The question here is what biaxial strain in the (110) plane brings the mean nearest-neighbour distance of Lu2CdSe4 (spinel) to 2.7366 Å, within 0.0008 Å. Runs with PET-OMat-S in UPET are used to find it. Within this data set, results can only be looked up at 0, +0.5, +1 and +1.5 %.

The first run, at 0 %, gives 2.7252 Å. The value so far is too low. Since stretching a crystal usually moves its atoms apart, the next run uses +0.5 %, which gives 2.7305 Å. Following a straight line through the two most recent runs, the target would be met at roughly +1.08 %. At +1 %, the nearest setting, the result is 2.7361 Å. The result is within the tolerance, so the search stops here.

All runs from this section appear in the table that follows, listed in the order they were made.

| strain (%) | mean nearest-neighbour distance (Å) |
|---|---|
| 0 | 2.7252 |
| 0.5 | 2.7305 |
| 1 | 2.7361 |